**A target formation energy among crystals of space group Pmm2**

The search looks among 9 crystals of space group Pmm2 for one with a formation energy of -0.2467 eV/atom, within 0.0500 eV/atom. Each candidate is calculated in turn with PBE in CP2K 2026.2.

Each candidate's mean atomic mass is known beforehand, as listed below.

\begin{tabular}{lr}
\hline
candidate & mean atomic mass (u) \\
\hline
KYPt2As2 & 111.33 \\
Ta3NbN4 & 86.47 \\
TiTaSi2 & 71.25 \\
Ta3Nb3Sn2 & 132.37 \\
ZnPbSeS & 95.90 \\
TaMoSnC & 101.91 \\
Na2TaNbO6 & 41.58 \\
Zr4Hf3Sn & 127.38 \\
CoRu11 & 97.56 \\
\hline
\end{tabular}

Among crystals of space group Pmm2, a higher mean atomic mass mostly goes with a higher formation energy, according to earlier results. The search made use of this. The first calculation, for CoRu11, gives 0.0352 eV/atom. The result is too high. The next crystal, Ta3NbN4, has a lower mean atomic mass of 86.47 u. It yields -1.2721 eV/atom. A straight line through the last two results puts the target at a mean atomic mass of about 95.17 u. Of the remaining candidates, ZnPbSeS comes nearest, with 95.90 u. It gives -0.4553 eV/atom. Of the values computed in three runs, the one for ZnPbSeS (-0.4553 eV/atom) came closest. By those results and the search rule, the wanted crystal should have a mean atomic mass between 95.90 u and 97.56 u. No untried candidate falls there, so the search ends without a result.